We want to know the biaxial strain in the (001) plane for which the density of ZrHfGe2O8 (I-4) comes to 7.152 g/cm³ within 0.009 g/cm³. Calculations with SevenNet-0, carried out in SevenNet, will tell us. For this task, the runs have been set up at -2.25, -1.5, -0.75 and 0 % and at no other settings.

Our first run is at 0 %, and it comes out at 7.032 g/cm³. Since the value is too low and stretching a crystal usually lowers its density, there is no need to test settings on the other side. The next run, at −1.5 %, produces 7.147 g/cm³. Since the value now falls within the tolerance, no further runs are needed, and the search finishes after two runs.